The task is to find which of 8 crystals that contain indium comes to a Fermi velocity of 11.61 ×10⁵ m/s, allowing 0.20 ×10⁵ m/s. The candidates are calculated with revPBE in Elk 10.4.9, one at a time. A separate method, PBEsol, was used to relax the crystal structures before these calculations were made. The mean atomic mass of each candidate is already known and is listed in the table below.

| candidate | mean atomic mass (u) |
|---|---|
| InP (rock salt) | 73 |
| InGe (NiAs type) | 94 |
| InAs (rock salt) | 95 |
| InSb (Immm) | 118 |
| InAg (R-3m) | 111 |
| InBi (Immm) | 162 |
| InTe (rock salt) | 121 |
| InAgSe2 (R-3m) | 95 |

Previous results for crystals that contain indium indicate that the Fermi velocity is mostly higher where the mean atomic mass is higher. This relation guided the search. For the first candidate, InAs, the calculated Fermi velocity is 8.11 ×10⁵ m/s. The value is too low. The next choice is therefore InTe, which has a higher mean atomic mass of 121 u, and its result is 9.88 ×10⁵ m/s. This is too low, so the next candidate has a higher mean atomic mass: InBi, with 162 u. It gives 11.60 ×10⁵ m/s. Since this lies within the tolerance, this crystal is the one being searched for.